Among 9 crystals of three elements, I looked for one with a shear modulus of 167.6 GPa (within 6.0 GPa), calculating candidates one by one with PET-OMat-S in UPET.

From earlier calculations, the mean nearest-neighbour distance is already available for all candidates:

| candidate | mean nearest-neighbour distance (Å) |
|---|---|
| ZrTa3C4 (C2/m) | 2.244 |
| TaNbCo4 (R-3m) | 2.510 |
| Zr2CuPt (P4/mmm) | 2.857 |
| Co3IrSi4 (R3) | 2.332 |
| Ta3Nb2C5 (R-3m) | 2.236 |
| Al2AsP (P-4m2) | 2.418 |
| ZrAgGe (I4/mmm) | 2.750 |
| LiAuI2 (R3m) | 2.796 |
| LiMgPd2 (Heusler) | 2.682 |

Among crystals of three elements, a larger mean nearest-neighbour distance has generally gone together with a lower shear modulus in earlier results. The selection here is guided accordingly.

For the first candidate, LiAuI2, the shear modulus comes out as 6.2 GPa. The value is too low. Moving to a smaller mean nearest-neighbour distance, the next candidate was Ta3Nb2C5, with 2.236 Å, and it gave 168.6 GPa. This crystal is accordingly the one that was being looked for, and no further candidates need to be examined.